Here is a search problem. For BaMn2Sb2 (I4/mmm), at which strain along [110] under uniaxial stress does the uniaxial stress come to 0.557 GPa within 0.100 GPa? The runs use PBEsol in VASP 6.6.1. For this exercise, a calculation can be done at -2.4, -1.2, +1.2 and +2.4 %, but not in between or beyond these values.

Run one is at +2.4 % and yields 1.167 GPa.

So far the result is too high. Here it helps that more stretching needs more tensile stress. Following that, we move to +1.2 %, which gives 0.592 GPa. This is within the tolerance, so the search ends here.